# Search among crystals of space group Imm2 that contain arsenic for a prescribed maximum zone-centre phonon frequency without LO shift

The search concerns which of 10 crystals of space group Imm2 that contain arsenic has a maximum zone-centre phonon frequency without LO shift of 349 cm⁻¹ to within 9 cm⁻¹. Candidates are evaluated one by one using PET-OMAD-S in UPET.

For each candidate, the volume per atom obtained in earlier calculations is summarised in the table below.

```json
[
  {"candidate": "AlGa2As3", "volume per atom (Å³)": 22.800},
  {"candidate": "NbAs2PI2", "volume per atom (Å³)": 26.379},
  {"candidate": "Al2InSbAs2", "volume per atom (Å³)": 26.361},
  {"candidate": "TiSnAs2Te2", "volume per atom (Å³)": 22.765},
  {"candidate": "Al5AsP4", "volume per atom (Å³)": 20.917},
  {"candidate": "Ga2In3As2P3", "volume per atom (Å³)": 24.253},
  {"candidate": "NbSbAs2I2", "volume per atom (Å³)": 30.010},
  {"candidate": "GaIn2AsN2", "volume per atom (Å³)": 17.511},
  {"candidate": "In7Sb3As3P", "volume per atom (Å³)": 30.414},
  {"candidate": "GaIn2As2N", "volume per atom (Å³)": 21.373}
]
```

In previous results for crystals of space group Imm2 that contain arsenic, the volume per atom and the maximum zone-centre phonon frequency without LO shift tend to move in opposite directions, so a larger volume per atom is taken to indicate a lower maximum zone-centre phonon frequency without LO shift when candidates are selected. The first candidate, GaIn2As2N, yields a maximum zone-centre phonon frequency without LO shift of 490 cm⁻¹. A larger volume per atom is sought next because the value is too high, and NbAs2PI2, with a volume per atom of 26.379 Å³, gives 330 cm⁻¹. A straight line through the last two results places the target at a volume per atom of about 25.785 Å³. Of the remaining candidates, Al2InSbAs2 (26.361 Å³) lies closest and gives 339 cm⁻¹. The result lies below the target, and the next candidate is therefore Ga2In3As2P3, whose volume per atom is smaller at 24.253 Å³. A value of 337 cm⁻¹ is obtained. The result for Ga2In3As2P3 moves away from the target, contrary to the rule of thumb, indicating that volume per atom alone does not determine the outcome. The search is continued. A smaller volume per atom is sought next because the value is too low, and AlGa2As3, with a volume per atom of 22.800 Å³, gives 347 cm⁻¹. The target of 349 cm⁻¹ is thus met by this crystal, and no further candidates were examined.